## A crystal with a chosen band gap among crystals that contain zinc

Finding which of the 12 crystals that contain zinc has a band gap of 0.9 eV, within 0.1 eV, meant calculating the candidates one after the other, which I did with PW91 in GPAW 26.7.0. The crystal structures themselves had been relaxed beforehand with PBE. The mean atomic mass, which did not need calculating, is given for each candidate in the table below.

| candidate | structure | mean atomic mass (u) |
|---|---|---|
| Zn3SeS2 | P3m1 | 56.5 |
| MgZnTe2 | P3m1 | 86.2 |
| Zn3SO2 | Cmc2_1 | 43.4 |
| ZnCd3S4 | Cm | 66.4 |
| ZnCd2SeS2 | Imm2 | 72.2 |
| MgZn2O3 | Cm | 33.8 |
| Zn3CdF8 | Pm-3m | 38.4 |
| K4ZnP2 | R-3m | 40.5 |
| Zn2Cd2HgSe3S2 | Cm | 85.7 |
| ZnSiP2 | I-42d | 38.9 |
| ZnCdSn2O4 | P4/mmm | 59.9 |
| CdZnS2 | P6_3mc | 60.5 |

The choice was guided by earlier results for crystals that contain zinc, where those with a higher mean atomic mass mostly have a smaller band gap.

The first candidate was ZnCd3S4, with a band gap of 1.2 eV. Since the result was above the target, I moved to ZnCd2SeS2, with a higher mean atomic mass of 72.2 u, and got 0.9 eV. That matches 0.9 eV, so this crystal is the one the search was after.